To find which of 10 crystals of three elements reaches an effective hole mass of 1.7 mₑ within 0.1 mₑ, candidates are calculated in turn with RPBE in SIESTA 5.4.2. All crystals were first relaxed with PBEsol, and the calculations were then performed on the relaxed structures.

For each candidate, the band gap has been computed before. The following table lists these values.

\begin{tabular}{lrr}
\hline
candidate & structure & band gap (eV) \\
\hline
CdSnO3 & R-3 & 1.27 \\
SrZrO3 & P6\_3/mmc & 3.39 \\
SrHfO3 & P6\_3/mmc & 3.79 \\
Sc5InN6 & C2/m & 0.42 \\
Cd3Se2S & Imm2 & 1.05 \\
Al5InN6 & P3m1 & 1.63 \\
Al4SiO8 & C2/m & 4.72 \\
LiCrO2 & C2/m & 1.64 \\
SrTiO3 & P6\_3/mmc & 1.86 \\
HfSiO4 & I4\_1/amd & 5.41 \\
\hline
\end{tabular}

Earlier results for crystals of three elements show that those with a larger band gap mostly have a larger effective hole mass. This trend guides the choice of the next candidate.

The first candidate is Cd3Se2S, and its effective hole mass comes out as 0.2 mₑ. The value is below the target. The next candidate therefore has a larger band gap: SrZrO3, at 3.39 eV, gives 1.6 mₑ. Its result matches the target of 1.7 mₑ within the tolerance, so the search stops after two runs with this crystal.